### Adjusting strain along [100] under uniaxial stress to reach a specified volume per atom in MnNiF4 (Cmmm)

Target: a volume per atom of 12.508 Å³ (tolerance 0.010 Å³) for MnNiF4 (Cmmm), to be reached by adjusting the strain along [100] under uniaxial stress. Method PET-OMat-S, code UPET. The choice of setting is restricted to -2.4, -1.6, -0.8 and 0 %.

At -2.4 %, the result is 12.415 Å³. The current value is too low. Since stretching a crystal usually gives it more volume, the next run uses -1.6 %, which gives 12.482 Å³. The direction was right, but the step was too short. Continuing to 0 % gives 12.623 Å³. Next is -0.8 %, between -1.6 % and 0 %, whose results enclose the target. It gives 12.549 Å³. -1.6 % and -0.8 % are adjacent and their results straddle 12.508 Å³. Neither is close enough. -1.6 % gives the smaller deviation, with 12.482 Å³. On a straight line, 12.508 Å³ would be reached at about -1.29 %.